For AlGaSbAs (R3m), the pressure is adjusted until the calculated mean nearest-neighbour distance lies within 0.0020 Å of 2.4749 Å. All runs use PET-MAD-S 1.6 in UPET 0.3.1. Only the settings 0, 1, 2 and 3 GPa can be computed.

Run 1: at 0 GPa, result 2.5128 Å. Present result: too high. Relevant relation: pressure usually brings the atoms closer together. Next setting: 2 GPa. Result at 2 GPa: 2.4867 Å.

A straight line through the last two runs reaches the target at about 2.9 GPa. The nearest available setting is 3 GPa, which gives 2.4750 Å. The deviation from 2.4749 Å is within the tolerance. The search is complete after three runs.

Every run from the preceding description appears in the table below, in sequence.

| pressure (GPa) | mean nearest-neighbour distance (Å) |
|---|---|
| 0 | 2.5128 |
| 2 | 2.4867 |
| 3 | 2.4750 |